### V6GeSn (Pm-3): finding the biaxial strain in the (001) plane that gives the wanted in-plane stress

This report tracks a search: we vary the biaxial strain in the (001) plane for V6GeSn (Pm-3) until its in-plane stress reaches 8.151 GPa within 0.900 GPa, calculating with PBE in VASP. We restrict the search to -3, -1.5, +1.5 and +3 %, since the setup allows runs at these settings only.

Our first run uses -1.5 % and returns -4.034 GPa.

The last run leaves the value too low. It is known that more stretching needs more tensile stress. Accordingly, the next run takes +3 %, giving 7.681 GPa.

This is within the tolerance, so the search ends.